## Shear strain between [001] and [110] as a control on the minimum direct gap of GaAl3N4 (P-43m)

Our target is a minimum direct gap of 2.99 eV for GaAl3N4 (P-43m), within 0.02 eV. We vary the shear strain between [001] and [110] and calculate each setting with PBEsol in VASP 6.6.1. We treat the settings as a discrete list: 0, +1.8, +3.6 and +5.4 %. A run at any value outside this list is not possible.

The first run, at 0 %, gives 3.32 eV. Our first choice is the setting at one end of the range, and the result is too high. Only one side is left to search. We continue with +1.8 %, which gives 3.23 eV. If we draw a straight line through the last two results, it hits the target near +6.6 %. At +5.4 %, the nearest setting, we obtain 3.00 eV. With this value inside the tolerance, the search is complete after three runs.